At which strain along [100] under uniaxial stress does the volume per atom of Co2SiGe (Pmc2_1) come to 12.482 Å³, within 0.007 Å³? We answer this with PBE runs in GPAW. The setup allows runs at -1.6, -0.8, 0, +0.8 and +1.6 % and at no other settings.

At 0 % the calculation returns 12.497 Å³. The value so far is too high. Since stretching a crystal usually gives it more volume, the next run moves to -0.8 %, which gives 12.461 Å³. No setting meets the target. The neighbouring settings -0.8 % and 0 % bracket 12.482 Å³, yet both miss the tolerance. 0 % comes closest at 12.497 Å³, and linear interpolation puts the target near -0.33 %.